## Biaxial strain in the (0001) plane and the band gap of Hf3Se5S (R3)

The target is a band gap of 0.30 eV for Hf3Se5S (R3), within 0.01 eV. To find the biaxial strain in the (0001) plane that gives it, runs with LDA in GPAW 26.7.0 were made. Before these calculations, all structures had been relaxed with r2SCAN+D3(BJ). For this search, the permitted settings are -1, -0.5, 0, +0.5 and +1 % and no others.

The first run, at 0 %, gives 0.45 eV. Too high so far. A single run cannot show the direction, so the next run is at -0.5 %, which gives 0.38 eV.

A straight line through the last two runs reaches the target at about -1.07 %. The nearest available setting is -1 %, which gives 0.30 eV. This lies within the tolerance, and the search ends here.